At which strain along [001] under uniaxial stress does the density of states near the Fermi level of RuGe (C2/m) reach 0.692 states/eV per atom, within 0.001 states/eV per atom? Calculations with PBEsol in the unnamed code answer this. Calculations are available only at the following settings: -2, -1, 0, +1 and +2 %.

A first calculation at +2 % yields 0.786 states/eV per atom.
Starting at an extreme setting gave a value above the target. The remaining candidates therefore all lie on one side, and +1 % is tried next. The result is 0.739 states/eV per atom.
From the last two runs, a linear estimate gives about 0.0 %. The closest available setting, 0 %, yields 0.710 states/eV per atom.
Drawing a straight line through the last two results puts the target near -0.6 %. At the nearest setting, -1 %, the result is 0.694 states/eV per atom.
The direction was right, the step too small. A run at -2 %, further on, gives 0.692 states/eV per atom.
The result is close enough to the target of 0.692 states/eV per atom, and the search stops here.